Finding the share of Zn replaced by Cd that gives Mg3Zn2O5 (R-3m) a chosen mean nearest-neighbour distance

For Mg3Zn2O5 (R-3m) we are looking for the share of Zn replaced by Cd that gives a mean nearest-neighbour distance of 2.141 Å, with a tolerance of 0.002 Å. The calculations use PBE in VASP. Keep in mind that runs are possible only at 0, 25, 50, 75 and 100 %, and at no other setting.

The first run is at 100 %, and it gives 2.195 Å. Starting at the edge of the available settings gave a value above what we want. Nothing lies past that edge, so the search can only continue inward, with 50 %. That run gives 2.146 Å.

We keep going in the same direction, to 25 %, since the last step didn't reach the target. The result is 2.134 Å. The target lies between the results for 25 % and 50 %, which are neighbouring settings, but neither result is within the tolerance. The closest is 50 %, with 2.146 Å. A straight line between the two results reaches 2.141 Å at about 40 %.